### Finding the biaxial strain in the (0001) plane that gives MnFeTe2 (P-3m1) its target density

At which biaxial strain in the (0001) plane does the density of MnFeTe2 (P-3m1) hit 8.21 g/cm³, within 0.01 g/cm³? We find out by running PBEsol calculations in GPAW. For this study, runs are limited to -1, -0.5, 0, +0.5 and +1 %, with nothing in between.

We start at 0 % and get 8.16 g/cm³. So far the result is too low. We know that stretching a crystal usually lowers its density, so that points to −0.5 % as the next setting. It gives 8.21 g/cm³. That result is within the tolerance, which wraps up the search after two runs.